Runs with revPBE+D3 in SIESTA 5.4.2 are used to locate the pressure at which the effective electron mass of S (P3_221) equals 0.995 mₑ, within 0.020 mₑ. Settings that can be run are limited to 0, 1.5, 3 and 4.5 GPa.

At 0 GPa the first run gives 1.173 mₑ. The starting setting was the end of the available range, and its value was too high. The search can move in one direction only. Next: 3 GPa, giving 0.893 mₑ. A linear estimate gives about 1.9 GPa. Run at 1.5 GPa, nearest possible: 1.009 mₑ. The target was 0.995 mₑ, and this result is within tolerance. Done.